Among 12 crystals that contain gallium, which one has a longitudinal speed of sound of 9.58 km/s? The tolerance is 0.10 km/s. Candidates are calculated one after another with PET-OMat-S+D3(BJ) in UPET.

The candidates and their mean nearest-neighbour distances, known from earlier calculations, are shown in the table below.

\begin{tabular}{lrr}
\hline
candidate & structure & mean nearest-neighbour distance (Å) \\
\hline
AlGaIn2S6 & R3 & 2.4184 \\
Al2Ga2In2Sb5As & Pm & 2.6300 \\
Al2GaSbAs2 & P3m1 & 2.4893 \\
AlGa4In2As7 & Imm2 & 2.5021 \\
Sr2CaGa3Sn3H3 & R3 & 2.1690 \\
GaF3 & R-3c & 1.9191 \\
AlGa4In2Sb7 & Imm2 & 2.6980 \\
Al2GaSbP2 & I-4m2 & 2.4269 \\
Ga2TeSe2 & P1 & 2.4472 \\
Ga2B3PN4 & Imm2 & 1.7606 \\
YScGa2N4 & I-4 & 2.0274 \\
AlGa4In2P7 & Imm2 & 2.4011 \\
\hline
\end{tabular}

Among crystals that contain gallium, a larger mean nearest-neighbour distance mostly goes with a lower longitudinal speed of sound. The search uses this rule to choose the next candidate.

The search begins with AlGa4In2P7, which gives a longitudinal speed of sound of 5.68 km/s.

The value is below the target. The next candidate needs a smaller mean nearest-neighbour distance. Ga2B3PN4 has 1.7606 Å and gives 9.58 km/s.

This crystal fulfils the target of 9.58 km/s. The search is complete.